Using PET-MAD-S 1.6+D3(BJ) in UPET, we search for the strain along [11-20] under uniaxial stress that gives HfSe2 (CdI2 type) a volume per atom of 24.972 Å³, within 0.010 Å³. At settings other than -1.5, -1, -0.5 and 0 %, no runs could be done.

Starting at 0 % gives a value of 25.140 Å³. Up to this point the value was too high. It is known that stretching a crystal usually gives it more volume, so the search moved to -1 % and obtained 24.965 Å³. The result lies close enough to 24.972 Å³ to count as a match, and the search stopped here.